At which pressure does TiAlIrRu (P4mm) have a maximum zone-centre phonon frequency without LO shift of 422.0 cm⁻¹, within 1.0 cm⁻¹? This is determined with PBEsol calculations in Quantum ESPRESSO. Permitted settings for the runs are 0, 3, 6 and 9 GPa. Intermediate values are not available.

Starting at 0 GPa gives 408.2 cm⁻¹. The opening run at the end of the available range fell short of the target. With one side excluded, 6 GPa is tried next. It gives 422.3 cm⁻¹. The target is met within the tolerance, which ends the search.